Calculations with LDA in VASP were used to find at which biaxial strain in the (110) plane the volume per atom of Ga3AlN4 (P-43m) came to 11.29 Å³, within 0.03 Å³. Only 0, +1, +2 and +3 % were available as settings for the runs.

The starting point was +3 %, where the value came out as 11.38 Å³. At this point the result was too high. It is known that stretching a crystal usually gives it more volume, so the search moved to +2 %. This gave 11.21 Å³. Between the adjacent settings +2 % and +3 %, the result passed through 11.29 Å³ without either value landing within the tolerance. The recorded best was +2 %, with 11.21 Å³. On a straight line between the two results, the target would be reached at about +2.5 %.